The in-plane stress of WSe2 (P6_3/mmc) as a function of the biaxial strain in the (0001) plane

For WSe2 (P6_3/mmc), the goal is an in-plane stress of 2.78 GPa within 0.40 GPa, and GFN1-xTB calculations in tblite are used to find the biaxial strain in the (0001) plane that achieves it. Because the runs could be performed only at -2, -1, +1 and +2 %, the search for the wanted value is restricted to these settings.

The search opens with a run at -2 %, which gives -4.37 GPa.

The value so far was too low. Because more stretching needs more tensile stress, the next run used -1 %, which gave -2.10 GPa.

A straight line through the last two runs reaches the target at about +1.1 %. The nearest available setting is +1 %, which gives 1.95 GPa.

The previous step moved toward the target without reaching it, so we continue to +2 %, which yields 3.77 GPa.

Neither +1 % nor +2 % meets the target within the tolerance, even though these neighbouring settings give results on either side of 2.78 GPa. The smaller deviation belongs to +1 %, which gives 1.95 GPa, while a straight line between the two results reaches the target near +1.5 %.